### Finding the biaxial strain in its plane that gives CdBr2 (single layer) the wanted mean nearest-neighbour distance

The target is a mean nearest-neighbour distance of 2.8320 Å for CdBr2 (single layer), within 0.0010 Å, and the setting to be found is the biaxial strain in its plane. All runs use PBE in GPAW 26.7.0. The available settings are limited to -0.75, 0, +0.75 and +1.5 %, and no runs are possible between or beyond them.

The first run, at 0 %, gives 2.8186 Å.

So far the result is too low. It is known that stretching a crystal usually moves its atoms apart, and this points to +1.5 % as the next setting. That run gives 2.8318 Å. With this result inside the tolerance, the search for 2.8320 Å is complete after two runs.